Screening sheets that contain iodine for a target minimum direct gap

Using CP2K with LDA, we calculate the minimum direct gap of 10 sheets that contain iodine, one at a time, until one reaches 2.133 eV within 0.080 eV.

For each candidate, the mean nearest-neighbour distance is already known from earlier calculations:

| candidate | form | mean nearest-neighbour distance (Å) |
|---|---|---|
| GeIBr | parallel, I over Ge | 2.847 |
| CdI2 | 2 layers | 2.963 |
| ZrI2 | single layer | 2.895 |
| Cd2AsI | single layer | 2.648 |
| TiPbI3Cl3 | single layer | 2.553 |
| Bi2PICl2 | single layer | 2.721 |
| SbI3 | 3 layers | 3.000 |
| YBiI6 | 2 layers | 2.986 |
| Ag2IBr | single layer | 2.732 |
| BiSbI6 | single layer | 3.015 |

Since earlier results for sheets that contain iodine mostly pair a larger mean nearest-neighbour distance with a larger minimum direct gap, we choose candidates accordingly. We start with TiPbI3Cl3, which gives 1.232 eV. The result is below the target. Next is Ag2IBr, with a larger mean nearest-neighbour distance of 2.732 Å, giving 1.496 eV. The value is too low, and GeIBr, having a larger mean nearest-neighbour distance of 2.847 Å, is therefore examined. It gives 2.120 eV. This is the crystal we were after, which completes the search.